# Screening of crystals that contain gold for a target mean nearest-neighbour distance

The task is to identify which of 9 crystals that contain gold has a mean nearest-neighbour distance of 2.70 Å within 0.02 Å. Candidates are calculated one after another with PBEsol, using GPAW.

The table below summarizes the mean atomic mass of each candidate, which does not need to be calculated.

| candidate | mean atomic mass (u) |
|---|---|
| Cu5AuBr6 (P3m1) | 82.8 |
| CuAu2Sn3 (R-3c) | 135.6 |
| Cu5AuCl6 (P3m1) | 60.6 |
| AuBi3 (Fm-3m) | 206.0 |
| Au3As (Cu3Au type) | 166.5 |
| Cu5Au4Sn3 (P3m1) | 121.8 |
| InCuAuSb (P3m1) | 124.3 |
| Cu5AuI6 (P3m1) | 106.3 |
| Ga2Au (antifluorite) | 112.1 |

For crystals that contain gold, a higher mean atomic mass has been found in earlier results to go mostly with a larger mean nearest-neighbour distance, and the selection was guided accordingly.

1. Starting with Ga2Au, a value of 2.65 Å is obtained.
2. This result is too low, so a crystal with a higher mean atomic mass is taken next: Cu5Au4Sn3, with a mean atomic mass of 121.8 u. It gives 2.70 Å.

This crystal is thus the one sought, and no further candidates were calculated. In total, two runs were made.